We want to find, among 12 crystals of two elements, a crystal with a Young's modulus of 116 GPa, allowing 10 GPa either way. The Young's modulus is calculated one candidate after another with MACE-MPA-0 in MACE 0.3.16.

The volume per atom of every candidate is already known from earlier calculations, and the values are collected in the following table.

```
candidate             volume per atom (Å³)
Cr3W4 (C2/m)                          14.4
In5Ag (P4/mmm)                        25.3
GaN (wurtzite)                        11.7
NaSb (P4/mmm)                         26.5
Pt4Ir (I4/m)                          15.3
SiGe7 (P-43m)                         22.9
Ge5Sn3 (P-43m)                        27.4
In2S3 (R-3c)                          22.6
Co3Ru (Cmmm)                          11.8
NdB6 (Pm-3m)                          10.3
Mg2Pb (antifluorite)                  27.5
NiRu2 (C2/m)                          13.0
```

Earlier results for crystals of two elements show that volume per atom and Young's modulus mostly move in opposite directions, so that a larger volume per atom tends to go with a smaller value of Young's modulus. We use this to guide the choice among the candidates.

The search opens with Ge5Sn3, whose Young's modulus is 57 GPa. This is too low, so we turn to a crystal with a smaller volume per atom: SiGe7, whose volume per atom is 22.9 Å³. It gives 109 GPa. This is the crystal we were looking for, and it took two runs to find it.